Among 9 crystals that contain tellurium, a crystal with an effective hole mass of 1.44 mₑ, within 0.01 mₑ, was sought. Candidates were calculated one after another using PBE in CP2K 2026.2.

Earlier calculations had already given minimum direct gap for every candidate. These values are listed below.

| candidate | structure | minimum direct gap (eV) |
|---|---|---|
| Y2TeS2 | I4_1md | 1.715 |
| AlAgTeSe | Cc | 1.037 |
| ZnPbTeSe | R3m | 1.337 |
| SnPb4Te2Se3 | R3m | 0.327 |
| Y2Te2Se | P-6m2 | 1.407 |
| Zn5Te2SeS2 | Imm2 | 0.980 |
| Mg2CdHgTe4 | Cm | 0.929 |
| Sc2GeTe2S2 | I-4m2 | 0.594 |
| Bi2Sb2Te5Se | Pm | 0.388 |

For crystals that contain tellurium, earlier results indicated that effective hole mass mostly rose with minimum direct gap, with a larger minimum direct gap giving a larger effective hole mass. Candidates were chosen accordingly.

1. Starting with Mg2CdHgTe4, the result was 0.22 mₑ.
2. Since the last result fell short of the target, Y2TeS2 was tried next, as its minimum direct gap of 1.715 eV was larger. It gave 1.44 mₑ.

With a result within the tolerance around the target of 1.44 mₑ, this crystal was taken as the match after two runs.